The goal was to identify which of 11 crystals that contain lead has a transverse speed of sound of 2.5 km/s to within 0.1 km/s. For this purpose, the transverse speed of sound was calculated with PBEsol in VASP, one candidate after another.

As a guide to the search, the table below lists the mean atomic mass of each candidate, which is already known.

| candidate | structure | mean atomic mass (u) |
|---|---|---|
| Si9Pb | Imm2 | 46.0 |
| PbClF | P4/nmm | 87.2 |
| SrPbF4 | P4/mmm | 61.8 |
| MgPbSeS | R3m | 85.6 |
| Ti2SnPbO6 | P4mm | 51.8 |
| CdPb | P4/mmm | 159.8 |
| LiPb | P4/mmm | 107.1 |
| ZnPb2Te2S | P-3m1 | 127.8 |
| BaSn2PbS4 | C2/m | 88.8 |
| Mg8GePb3 | Pm-3m | 74.1 |
| TaAlPb2O6 | P4/mmm | 71.8 |

Earlier results for crystals that contain lead link a higher mean atomic mass to a lower transverse speed of sound in most cases, and this tendency served as a guide in choosing among them.

1. The initial calculation, for MgPbSeS, gives 2.3 km/s.
2. As the value lies below the target, the search continued with Mg8GePb3, which has a lower mean atomic mass of 74.1 u and gives 2.3 km/s.
3. This is below the target, so we turned to a crystal with a lower mean atomic mass, namely SrPbF4 (61.8 u), which gives 2.1 km/s.
4. Unexpectedly in light of the rule of thumb, SrPbF4 brings the value further from the target, implying that more than the mean atomic mass is involved. We then continued the search. As the value lies below the target, the search continued with Si9Pb, which has a lower mean atomic mass of 46.0 u and gives 3.7 km/s.
5. Going by a linear estimate through the last two results, the target lies at a mean atomic mass near 57.9 u. Among the remaining crystals, Ti2SnPbO6 is closest with 51.8 u, and it gives 2.4 km/s.

This crystal is therefore the one sought, and the search ended after five runs.